# Finding the strain along [100] under uniaxial stress that gives WSi2 (I4/mmm) a chosen volume per atom

For WSi2 (I4/mmm), we look for the strain along [100] under uniaxial stress that gives a volume per atom of 13.40 Å³, to within 0.01 Å³. Each run is an rSCAN calculation in VASP 6.6.1. Only the settings -2.25, -1.5, -0.75 and 0 % are open to calculation, and no values in between can be tried.

The search opens with a run at -1.5 %, which gives 13.27 Å³.

So far the value is too low. Physics gives a clear hint here: stretching a crystal usually gives it more volume. Following that hint, we move to 0 % and obtain 13.39 Å³. The search is finished, since this value is close enough to 13.40 Å³. It took two runs.